At which share of Sr replaced by Ba does the band gap of NaSrP (P-62m) come to 1.26 eV, within 0.02 eV? Calculations with PBEsol, run in VASP 6.6.1, are used to find out. Results can only be obtained for 0, 33.3, 66.7 and 100 %.

The first run, at 33.3 %, gives 1.15 eV.

The value is below the target. One run alone does not indicate the direction, so a second is made at 66.7 %, giving 0.96 eV.

A straight line through the last two runs reaches the target at about 14 %. The nearest available setting is 0 %, which gives 1.25 eV.

That is close enough to the target of 1.26 eV, and the search stops after three runs.